Biaxial strain in the (001) plane required for a specified volume per atom in In4Sb2AsP (Cm)

The task is to determine the biaxial strain in the (001) plane that brings the volume per atom of In4Sb2AsP (Cm) to 32.564 Å³ within 0.040 Å³. All runs use MACE-MPA-0 in MACE. Calculations can be carried out for 0, +1, +2 and +3 % only, and at no other setting.

At 0 %, the first result is 32.013 Å³.

Status: too low. Because stretching a crystal usually gives it more volume, the search moves to +2 %, which yields 32.578 Å³.

This satisfies the tolerance, so no further runs are needed. Total: two runs.

Interpolation between the runs puts exactly 32.564 Å³ at about +1.95 %.